Calculations with r2SCAN in VASP were used to determine the biaxial strain in the (100) plane at which the in-plane stress of YB3O6 (Ibam) reaches 8.27 GPa, within 1.00 GPa. No settings other than -2.4, -1.2, +1.2 and +2.4 % were considered in the calculations.

A first run is made at -1.2 %. It gives -5.33 GPa.

The next run used +2.4 %, which gave 8.89 GPa. This setting was chosen on the side indicated by physics, since more stretching needs more tensile stress and the preceding value was too low. The target 8.27 GPa is thereby reached within the tolerance, and no further runs were made.